Finding a target volume per atom among crystals of two elements

Candidates come from a set of 13 crystals of two elements, and r2SCAN calculations in GPAW 26.7.0 give the volume per atom of each in turn until one reaches 17.4 Å³, within 0.6 Å³. For all candidates, the mean atomic mass is available beforehand, as listed below.

```
candidate     structure  mean atomic mass (u)
CuAg             P2_1/m                 85.71
ZrTi            WC type                 69.55
PtSb          rock salt                158.42
YSb           CsCl type                105.33
LaHg2            P6/mmm                180.03
Ta5Ge3           I4/mcm                140.33
In2Sn      antifluorite                116.12
Al3Cu        Cu3Au type                 36.12
FeNi          CsCl type                 57.27
TaAg             P4/nmm                144.41
HgTe             P3_121                164.09
Ag2Se              Cmcm                 98.24
ZrGa3            I4/mmm                 75.10
```

Among crystals of two elements, a higher mean atomic mass mostly goes with a larger volume per atom, according to earlier results. The search uses this to choose among the candidates. For the first candidate, Ag2Se, the calculation yields a volume per atom of 22.8 Å³. This is too high, so the next candidate has a lower mean atomic mass: FeNi, at 57.27 u. It gives 11.6 Å³. From a straight line through the two latest points, the target lies at a mean atomic mass of about 78.49 u. Among the rest, ZrGa3 with 75.10 u is closest. It returns 17.2 Å³. This meets the target of 17.4 Å³, and the search stops after three runs.